Here is a search problem. Which of these 10 crystals of four elements has an effective electron mass of 0.366 mₑ to within 0.020 mₑ? We answer it with GPAW at the PBE level, one candidate after another. Keep in mind that the geometries come from an earlier relaxation with PBE+D3(BJ).

Earlier calculations give the minimum direct gap for each candidate, as listed here.

```
candidate           minimum direct gap (eV)
Ga3InSe2S2 (Pm)                        0.97
GaInSeS (R3m)                          0.77
WMoSe2S2 (P-6m2)                       1.15
Ga3InSe3S (P3m1)                       0.56
BiSbTeSe2 (R3m)                        0.34
Ga2InSe2S (Cm)                         0.79
GaIn3Se3S (P3m1)                       0.40
GaAgH4O4 (P2/m)                        1.04
MoSnTeO8 (P3m1)                        1.54
BiSbSe2I2 (Pmc2_1)                     1.42
```

Earlier results for crystals of four elements show that those with a larger minimum direct gap mostly have a larger effective electron mass. We use this to guide the choice.

Starting with MoSnTeO8, we get 0.497 mₑ. Too high a result points to a smaller minimum direct gap, and WMoSe2S2, at 1.15 eV, is calculated next, yielding 0.502 mₑ. So WMoSe2S2 did not behave as the rule of thumb predicts. The minimum direct gap does not tell the whole story, but we continue the search. Since the result exceeds the target, the next candidate has a smaller minimum direct gap. This is Ga2InSe2S (0.79 eV), which gives 0.121 mₑ. The last two results define a straight line that meets the target at a minimum direct gap of around 1.02 eV. The nearest remaining crystal is GaAgH4O4 (1.04 eV), which gives 0.361 mₑ. This crystal fits the target, and the search is done.